For Si5GeN8 (Pm), I look for the biaxial strain in the (001) plane at which the minimum direct gap comes to 4.34 eV, within 0.03 eV, using MS2 in VASP 6.6.1. These values use structures that I first relax with PBE. Keep in mind that the setup allows 0, +1.5, +3 and +4.5 % and nothing else.

My first run is at 0 %. It gives 4.46 eV. The first run was made at an extreme of the available settings, and the value obtained was too high. Only the settings on one side therefore remain, and +3 % is taken next. It gives 4.11 eV. A straight line through the last two results points to about +1.0 %. I run +1.5 %, the closest setting available, and it gives 4.32 eV. It falls within the tolerance, which ends the search after three runs.